### Finding the share of Ga replaced by In that gives Al2Ga3N5 (Cm) a chosen lattice parameter c

Using PET-OMat-S+D3(BJ) in UPET 0.3.1, I searched for the share of Ga replaced by In at which Al2Ga3N5 (Cm) has a lattice parameter c of 7.710 Å, with a tolerance of 0.030 Å. In practice, runs were possible at the following settings and no others: 0, 33.3, 66.7 and 100 %.

At 33.3 %, the first calculation gives 7.898 Å. The value is above the target, but with only one result the direction is unclear, so I tried 100 % next, which gives 8.230 Å.

The last step went the wrong way, so the next run was on the other side, at 0 %. It gives 7.718 Å. Since this is within the tolerance, the search stopped at this point, having taken three runs.